### Selecting a crystal by surface energy among films that contain titanium

CHGNet 0.3.0 calculations in the chgnet package are run one candidate at a time to find which of 11 films that contain titanium has a surface energy of 0.711 J/m², within 0.030 J/m². Each candidate's mean nearest-neighbour distance, known from earlier calculations, is given in the following table.

| candidate | crystal structure | film | mean nearest-neighbour distance (Å) |
|---|---|---|---|
| Ti4CuAg(110) | P4/mmm | 6.2 Å | 2.68 |
| TiN(001) | rock salt | 10.6 Å | 2.07 |
| TiO(100) | C2/m | 9.7 Å | 1.94 |
| Sr2TiSnO6(100) | I4/m | 5.6 Å | 2.03 |
| TiPt8(001) | I4/mmm | 5.9 Å | 2.74 |
| TiCo2Sn(110) | Heusler | 6.4 Å | 2.56 |
| TiSi2(010) | Fddd | 10.2 Å | 2.53 |
| Ti2O3(0001) | R-3c | 4.7 Å | 1.88 |
| TiRuO4(010) | Cmmm | 10.0 Å | 1.93 |
| TiNbO4(100) | I-4m2 | 5.9 Å | 1.91 |
| Ti2Pd3(001) | Cmcm | 4.6 Å | 2.59 |

Earlier results for films that contain titanium show that those with a larger mean nearest-neighbour distance mostly have a higher surface energy, and this guides the choice.

TiN(001) is the first candidate. Its surface energy is 0.793 J/m².

Since the result is too high, TiO(100) is chosen for its smaller mean nearest-neighbour distance (1.94 Å). It gives 0.735 J/m².

That value lies within the tolerance, and the search among crystals ends here after two runs.